The strain normal to the plane of LuYAl2O6 (P-3m1) is to be brought to −1.7 %, within 0.2 %, by choosing the biaxial strain in the (0001) plane. Calculations use MACE-MPA-0+D3(BJ) in MACE. Only the settings -1.6, -0.8, +0.8 and +1.6 % are available for calculation.

Run 1 is at −1.6 % and gives 1.7 %.

The last result was too high. The relevant physical fact is that a crystal that is stretched in a plane usually gets thinner across it. Accordingly, +0.8 % was chosen next. This run gave −0.8 %.

Drawing a straight line through the last two runs gives about +1.66 %. At +1.6 %, the nearest available setting, the result is −1.7 %.

This result matches the target of −1.7 % within the tolerance. The search ends here, after three runs.